Density of Hf2SiSnO8 (I-4m2) as a function of biaxial strain in the (100) plane

The target is a density of 7.24 g/cm³ for Hf2SiSnO8 (I-4m2), to within 0.02 g/cm³. The setting varied is biaxial strain in the (100) plane, and each run uses PBE in VASP 6.6.1. Runs exist for -2, -1, 0, +1 and +2 % only.

The first run, at 0 %, gives 7.18 g/cm³. It is known that stretching a crystal usually lowers its density. With the current value too low, the next run uses −1 % and yields 7.27 g/cm³. Between −1 % and 0 %, which are neighbours among the available settings, the result passes through 7.24 g/cm³, yet neither run lands within the tolerance. The search ends with −1 % as the closest, at 7.27 g/cm³. Interpolating linearly gives about −0.7 %.